### Adjusting pressure to set the lattice parameter c of AlCuO2 (P6_3/mmc)

The aim is to find the pressure at which the lattice parameter c of AlCuO2 (P6_3/mmc) equals 11.1891 Å to within 0.0070 Å. Calculations were performed with PBEsol in VASP 6.6.1. The computed settings are restricted to 0, 5, 10 and 15 GPa.

A first run was made at 0 GPa. It gives 11.2847 Å. The value obtained so far is too high, and pressure usually shortens the lattice parameters. The search therefore moved to 5 GPa, where the result is 11.2349 Å. A linear estimate based on the last two runs gives about 9.6 GPa. Of the available settings, 10 GPa is closest. It yields 11.1903 Å. The result agrees with the target of 11.1891 Å within the tolerance, so no further runs were made.